At which pressure does the maximum zone-centre phonon frequency without LO shift of LaP (rock salt) reach 179 cm⁻¹, within 2 cm⁻¹? I answer this question with PBEsol calculations in Quantum ESPRESSO. The settings at which I am able to carry out runs are 0, 2, 4, 6 and 8 GPa.

I start with a run at 0 GPa and obtain 169 cm⁻¹. The first run sat at one end of the available settings and fell short. That leaves me settings on one side only. The next is 2 GPa, and it gives 179 cm⁻¹. That is close enough to the target of 179 cm⁻¹, and I stop after two runs.